Search over pressure for the target lattice parameter a of Mg2Sn (antifluorite)

The goal is the pressure that brings the lattice parameter a of Mg2Sn (antifluorite) to 6.7827 Å, with a tolerance of 0.0050 Å. The runs use PBE in SIESTA 5.4.2. The search is limited to the settings 0, 0.5, 1 and 2 GPa.

The search begins at 0.5 GPa, with a result of 6.7920 Å.

The current result is too high, and pressure usually shortens the lattice parameters. The next run therefore uses 2 GPa and yields 6.7270 Å.

Between 0.5 GPa and 2 GPa the result crosses the target, so we run at 1 GPa and get 6.7685 Å.

The search ends without a match. 0.5 GPa and 1 GPa are adjacent settings whose results enclose the target of 6.7827 Å, but neither lies within the tolerance. The best result comes from 0.5 GPa, which gives 6.7920 Å. Interpolating linearly, the target corresponds to about 0.70 GPa.